This search goes through 11 crystals that contain iridium to find one with a density of 20.2 g/cm³ within 0.4 g/cm³. The calculations use r2SCAN+rVV10 in VASP 6.6.1, one crystal at a time.

Known values of the mean atomic mass for the candidates are collected in this table.

```
candidate,mean atomic mass (u)
HfInIrRu (F-43m),146.65
TiIr7 (Fm-3m),174.18
AlIr7 (Fm-3m),171.57
HfTlIrRu (F-43m),169.04
IrRu4 (P-3m1),119.30
Al2Ir (I4/mmm),82.06
IrO2 (rutile),74.74
LaIrGe3 (I4mm),109.80
VIr3 (Cu3Au type),156.90
Al3Ir (Pmm2),68.29
Ti3Ir3Si2Ge (P-62m),94.34
```

Since earlier results for crystals that contain iridium show that a higher mean atomic mass mostly goes with a higher density, the mean atomic mass serves as a guide in this search.

A first calculation, for IrO2, yields 11.6 g/cm³. This is too low, so a crystal with a higher mean atomic mass is next: VIr3, whose mean atomic mass is 156.90 u. It gives 18.8 g/cm³. From a linear estimate through the last two results, the target lies near a mean atomic mass of 172.88 u. The closest remaining candidate is TiIr7, at 174.18 u, which gives 20.3 g/cm³. It matches the target of 20.2 g/cm³ within the tolerance, and the search stops after three runs.